Among 8 crystals that contain gallium, we look for one whose mean nearest-neighbour distance equals 2.29 Å, within 0.02 Å, calculating one candidate after another with PBE in VASP. We already know the mean atomic mass of each candidate. The values follow.

```
candidate            mean atomic mass (u)
Sc3GaN4 (Pm-3m)                        33
CsGaSO (Pmm2)                          63
AlGa3H12 (R-3m)                        16
MgZnGa4N4F4 (F-43m)                    36
LuYGa2O6 (P4/mmm)                      50
Y2Al2GaInN6 (P1)                       42
Al3Ga2BN6 (P31m)                       26
AlGaIn2SbAs3 (Cm)                      84
```

Earlier results for crystals that contain gallium show that those with a higher mean atomic mass mostly have a larger mean nearest-neighbour distance. This guides the choice of the next candidate.

The search begins with Y2Al2GaInN6. Its mean nearest-neighbour distance comes out at 2.00 Å. The result lies below the target. We move to a higher mean atomic mass and take CsGaSO (63 u), which yields 2.28 Å. That identifies the crystal in question, which ends the search after two runs.